## Which of the crystals of three elements has the wanted minimum direct gap

Among 16 crystals of three elements, we look for a minimum direct gap of 5.345 eV within 0.200 eV. Candidates are run one after another, with optB88-vdW in SIESTA. Geometries were taken from an earlier relaxation with PBE. Known values of the mean atomic mass for the candidates:

| candidate | structure | mean atomic mass (u) |
|---|---|---|
| AlGa2As3 | Imm2 | 65.2 |
| LuYO3 | P-3m1 | 62.4 |
| AlB5N6 | P31m | 13.8 |
| AlInP2 | P3m1 | 50.9 |
| YNbO4 | C2/c | 41.0 |
| NiCO3 | R-3c | 23.7 |
| Si5GeC6 | P3m1 | 23.8 |
| GaInP2 | P3m1 | 61.6 |
| ZrGeO4 | I4_1/a | 38.0 |
| ZnSnO3 | C2/m | 46.4 |
| HfSiO4 | I4_1/amd | 45.1 |
| Zn5Se4S | R3m | 67.5 |
| GaAlP2 | P3m1 | 39.7 |
| PbTiO3 | cubic perovskite | 60.6 |
| AlCuO2 | P6_3/mmc | 30.6 |
| CuAgBr2 | P3m1 | 82.8 |

Earlier results for crystals of three elements show that a higher mean atomic mass mostly goes with a smaller minimum direct gap. This guides the choice.

We start with AlCuO2, which gives 2.581 eV.

The value is below the target. We move to a lower mean atomic mass and try AlB5N6 (13.8 u), which gives 5.386 eV.

The result meets the target of 5.345 eV, so this is our crystal.